**Finding the strain along [111] under uniaxial stress at which Hg4Te3Se (P-43m) reaches a target density**

Calculations with PBE in VASP are used to determine the strain along [111] under uniaxial stress at which the density of Hg4Te3Se (P-43m) equals 7.549 g/cm³, within a tolerance of 0.006 g/cm³. The setup permits calculations at -3.6, -2.4, -1.2 and 0 %, and no other values can be chosen.

Starting at 0 %, the value comes out as 7.429 g/cm³. Because the current value is too low and stretching a crystal usually lowers its density, the setting is moved accordingly. The run at −2.4 % gives 7.507 g/cm³. From the last two runs, a linear estimate gives about −3.7 %. The next run is made at −3.6 %, the setting closest to it, with the result 7.552 g/cm³. The result falls within the tolerance, and the search stops after three runs.